Our target is a lattice parameter c of 15.20 Å for HfNb5CN5 (P3m1), with a tolerance of 0.01 Å. The setting we vary is the pressure, and each run uses MACE-MPA-0 in MACE. Runs are limited to 0, 4, 8 and 12 GPa, and no other setting can be chosen.

The first run, at 4 GPa, gives 15.27 Å.

The next run uses 8 GPa. It was chosen because the value so far is too high and because pressure usually shortens the lattice parameters. The result is 15.20 Å.

The result is within the tolerance, which ends the search.